**Tuning the mean nearest-neighbour distance of HfMoO5 (C2) by pressure**

The goal is a mean nearest-neighbour distance of 1.8871 Å for HfMoO5 (C2), within 0.0004 Å. We vary the pressure and calculate with PBE in SIESTA. Calculations are available only at 0, 2, 4 and 8 GPa.

A first run at 0 GPa yields 1.8894 Å.

The current result is too high. It is known that pressure usually brings the atoms closer together. The search therefore moves to 2 GPa, which gives 1.8872 Å.

It matches the target of 1.8871 Å within the tolerance. No further runs are needed.